Searching crystals of space group R-3 for a given minimum direct gap

We search 9 crystals of space group R-3 for a minimum direct gap of 1.55 eV, allowing 0.10 eV. The candidates are calculated one after another with PBEsol, using FLEUR MaX-R8.1. The geometry of each crystal was taken from a previous relaxation with PBE. The mean atomic mass of every candidate is already known and is listed below.

| candidate | mean atomic mass (u) |
|---|---|
| In2S3 | 65.16 |
| CdTiO3 | 41.65 |
| Ga2S3 | 47.13 |
| ZnIn2SiO6 | 41.91 |
| AlGaO3 | 28.94 |
| Li2NbBiO6 | 41.18 |
| HfZnIn2O6 | 56.95 |
| Al2S3 | 30.03 |
| Li8ZrO6 | 16.18 |

Earlier results for crystals of space group R-3 show that those with a higher mean atomic mass mostly have a smaller minimum direct gap. This guides the choice.

First, AlGaO3 is calculated. The result is 3.83 eV. Since the value is too high, we choose Ga2S3, whose mean atomic mass is higher, at 47.13 u. Its result is 0.48 eV. A linear estimate based on the last two results points to a mean atomic mass of about 41.32 u. We take Li2NbBiO6, whose mean atomic mass of 41.18 u is closest among those left, and get 1.52 eV. This is the crystal we were looking for, so the search ends here.